We sought the strain along [0001] under uniaxial stress at which AlFeBi2O6 (R3) had a mean nearest-neighbour distance of 2.0192 Å, within 0.0007 Å, and answered the question with MACE-MPA-0 in MACE 0.3.16. No settings other than -3, -1.5, 0, +1.5 and +3 % could be used for the runs.

The first run, at +3 %, gave 2.0143 Å. A value that was too low came from the first run, which had used the outermost setting. This left settings on a single side, and the run with +1.5 % that came next gave 2.0189 Å. The result at +1.5 %, 2.0189 Å, was close enough to 2.0192 Å, and the search stopped there.